The aim is to find, among 10 crystals that contain gallium, one with a band gap of 1.945 eV (tolerance 0.100 eV). Candidates are calculated one by one using PBEsol in GPAW 26.7.0. The crystal structures had been relaxed beforehand with PBE, not with the method used for these calculations. Known values of mean atomic mass for all candidates:

```
candidate   structure  mean atomic mass (u)
AlGa3AsN3        P3m1                 44.14
AlGa3Sb4         P3m1                 90.40
GaAl3N4            Cm                 25.84
AlGa2InP4          Cm                 50.64
Al2GaInSb4         Cm                 90.69
GaIn2As3        I-4m2                 87.35
AlGaO3       P6_3/mmc                 28.94
Sc2GaInN4        P3m1                 41.31
GaInSbP          Ima2                 84.32
Ga3As2P         I-4m2                 65.00
```

For crystals that contain gallium, earlier results link a higher mean atomic mass to a smaller band gap in most cases, so candidates were chosen with this in mind. AlGa3AsN3 is calculated first and gives 0.000 eV. Too low. Moving to a lower mean atomic mass, the search takes GaAl3N4, at 25.84 u, which returns 3.334 eV. On a linear estimate the target corresponds to a mean atomic mass of about 33.46 u. Among those left, AlGaO3 lies closest with 28.94 u. Its result is 2.529 eV. As the result exceeds the target, the next candidate has a higher mean atomic mass. Sc2GaInN4 (41.31 u) yields 1.276 eV. The search ended without a match. On the results gathered and the rule that guided the search, the wanted crystal should have a mean atomic mass between 28.94 u and 41.31 u, but none of the untried candidates falls in that range. The closest result was that of AlGaO3, at 2.529 eV.